There are 10 candidates, all of them crystals of space group Pnma. We want one with an effective electron mass of 0.33 mₑ, accurate to 0.02 mₑ. The calculations use r2SCAN, run in GPAW.

Earlier calculations provide one number per candidate, the minimum direct gap. The table shows them.

| candidate | minimum direct gap (eV) |
|---|---|
| TaVO5 | 2.538 |
| TlPbBr3 | 3.123 |
| Bi2Se3 | 1.265 |
| CdSnO3 | 1.583 |
| ZnSnO3 | 2.017 |
| BiSI | 2.188 |
| CaInBr3 | 3.210 |
| BiSeI | 1.893 |
| CaTiO3 | 2.836 |
| MgSnO3 | 3.043 |

Earlier results for crystals of space group Pnma show a trend. Those with a larger minimum direct gap mostly have a larger effective electron mass. We use this to guide the choice.

First we take TlPbBr3. Its effective electron mass is 0.42 mₑ.

Too high. Next comes CaTiO3, with a smaller minimum direct gap of 2.836 eV. It yields 0.76 mₑ.

The rule of thumb fails for CaTiO3. Its result lies further from the target. The minimum direct gap is only a rough guide, and we continue. We are above the target. We therefore move to a smaller minimum direct gap. The candidate CdSnO3 has 1.583 eV and gives 0.19 mₑ.

A straight line through the last two results puts the target at a minimum direct gap of about 1.891 eV. Of the remaining crystals, BiSeI comes nearest, with 1.893 eV. It gives 0.33 mₑ.

The value matches the target within the tolerance. This crystal is the one sought, found after four runs.